Question: which of 8 crystals that contain oxygen has a band gap of 3.0 eV, within 0.1 eV? The band gap is calculated with PBE in Quantum ESPRESSO, one candidate at a time.

Table: formation energy of the candidates, from earlier calculations.

| candidate | formation energy (eV/atom) |
|---|---|
| AlGaWO6 (P-42_1m) | -2.2319 |
| ZnAl2O4 (spinel) | -2.5916 |
| Mg3Zn5O8 (Pm) | -1.8536 |
| Ba3SiO5 (I4/mcm) | -2.8713 |
| Ba2TaAlO6 (Fm-3m) | -2.9912 |
| LaY2Al3O9 (P-3m1) | -3.1981 |
| La2CuO4 (Cmce) | -2.5604 |
| Al2GaIn3Cu6O12 (P-31m) | -1.3795 |

For crystals that contain oxygen, earlier results indicate that the band gap is mostly smaller when the formation energy is higher. This is used to select candidates.

1. First, La2CuO4 is calculated, giving 0.0 eV.
2. Below target, so the next choice is LaY2Al3O9, with a lower formation energy of -3.1981 eV/atom. It yields 3.0 eV.

This crystal satisfies the tolerance for the target value 3.0 eV, which ends the search after two runs.